# Tuning the volume per atom of Ta3Nb2C5 (C2/m) through the biaxial strain in the (001) plane

We now ask at which biaxial strain in the (001) plane the volume per atom of Ta3Nb2C5 (C2/m) reaches 11.485 Å³, to within 0.040 Å³, and we answer this with calculations using PET-OMat-S in UPET. The calculations, however, can be carried out only at -2.4, -1.2, 0, +1.2 and +2.4 %, so any answer has to come from among these settings.

The search opens with a run at 0 %, which gives 11.314 Å³.

To correct a value that is too low, we use the fact that stretching a crystal usually gives it more volume. It points to +1.2 % as the next setting, for which we find 11.496 Å³.

This meets the target of 11.485 Å³ within the tolerance, which brings the search to an end.

To reach exactly 11.485 Å³, interpolation between the runs indicates a setting of about +1.13 %.